## A target formation energy: choosing among crystals of space group R3

The task: among 10 crystals of space group R3, find one with a formation energy of −0.58 eV/atom, within 0.10 eV/atom. Each candidate takes a PBEsol calculation in VASP 6.6.1, run one after another.

The table below lists the volume per atom of every candidate, taken from earlier calculations.

\begin{tabular}{lr}
\hline
candidate & volume per atom (Å³) \\
\hline
Y2Al3GaIn2O12 & 11.0 \\
MnRu3Ge4 & 13.8 \\
Mn3SeO6 & 10.7 \\
MgTi2CdO6 & 10.8 \\
Li2TaOsO6 & 10.3 \\
Na7Pt4Sb & 25.6 \\
AlGa7As6N2 & 17.9 \\
Zr2CoNiO6 & 11.2 \\
TiCdSb2S6 & 22.2 \\
Al2GaInS6 & 18.4 \\
\hline
\end{tabular}

We can use a trend from earlier results: in crystals of space group R3, a larger volume per atom usually comes with a higher formation energy.

Candidate one is Al2GaInS6, and its formation energy is −0.82 eV/atom. Since the value is too low, the next candidate has a larger volume per atom: TiCdSb2S6 with 22.2 Å³, giving −0.61 eV/atom. That is close enough to the target of −0.58 eV/atom, so this crystal is the answer.